**Finding a target electron affinity among sheets that contain iodine**

We now ask which of 13 sheets that contain iodine has an electron affinity of 2.48 eV, within 0.07 eV. The electron affinity is calculated with LDA in GPAW 26.7.0, one candidate at a time.

Earlier calculations provide the band gap of every candidate, which we collect here.

<table>
<tr><th>candidate</th><th>form</th><th>band gap (eV)</th></tr>
<tr><td>ZrI2</td><td>single layer</td><td>0.4</td></tr>
<tr><td>LiAlI4</td><td>single layer</td><td>1.5</td></tr>
<tr><td>ZnCd3I8</td><td>single layer</td><td>2.2</td></tr>
<tr><td>ZrHfI2N2</td><td>single layer</td><td>0.7</td></tr>
<tr><td>Mg4I3Br5</td><td>single layer</td><td>3.8</td></tr>
<tr><td>MgI2</td><td>single layer</td><td>3.5</td></tr>
<tr><td>LiGaI4</td><td>single layer</td><td>0.6</td></tr>
<tr><td>ZnI2</td><td>single layer</td><td>1.9</td></tr>
<tr><td>Mg3ICl5</td><td>2 layers</td><td>4.7</td></tr>
<tr><td>ZrHfP2I2</td><td>single layer</td><td>0.8</td></tr>
<tr><td>PbI2</td><td>single layer</td><td>2.4</td></tr>
<tr><td>ZrHfAs2I2</td><td>single layer</td><td>0.8</td></tr>
<tr><td>CuI</td><td>single layer</td><td>2.0</td></tr>
</table>

Among sheets that contain iodine, a larger band gap has mostly gone together with a smaller electron affinity in earlier results. This helps us decide which candidate to try next. We start the search with ZrHfI2N2 and obtain 4.45 eV. We are above the target, and a crystal with a larger band gap comes next: MgI2, at 3.5 eV. Its result is 2.94 eV. The last two results give a linear estimate. The target should lie at a band gap of about 4.4 eV. Among those left, Mg3ICl5 is closest at 4.7 eV. It yields 2.51 eV. With this, the target of 2.48 eV is met, and the search among the crystals ends.